**Candidates among crystals that contain hafnium for a specified effective hole mass**

Which of 12 crystals that contain hafnium has an effective hole mass of 1.99 mₑ, within 0.07 mₑ? I calculate the effective hole mass one candidate at a time with GLLB-SC in GPAW. Before these calculations, all structures were relaxed with PBEsol.

Known band gaps from earlier calculations, one per candidate:

```
candidate	structure	band gap (eV)
HfTiO4	I4_1md	4.544
HfSnSe2S2	C2	2.088
HfSiGe2O8	Cmmm	4.488
Hf3SnO8	I-42m	6.392
HfTi3O8	Immm	4.045
HfPtSi	half-Heusler	1.663
HfSiGe4N8	R3m	3.136
ZrHfTi2O8	Imm2	4.558
Hf3SnSe8	P-4	2.446
ZrHfSi2O8	I-4	7.603
Hf2Sn2SeS7	P1	0.727
HfTiO4	Cmmm	4.267
```

Guide for the choice: in earlier results for crystals that contain hafnium, crystals with a larger band gap have mostly had a larger effective hole mass.

My first run is for HfSnSe2S2. The effective hole mass is 0.91 mₑ.

Since the value falls short, I move to a larger band gap and choose ZrHfTi2O8 (4.558 eV). The result is 2.02 mₑ.

This crystal fits the requirement. Search complete.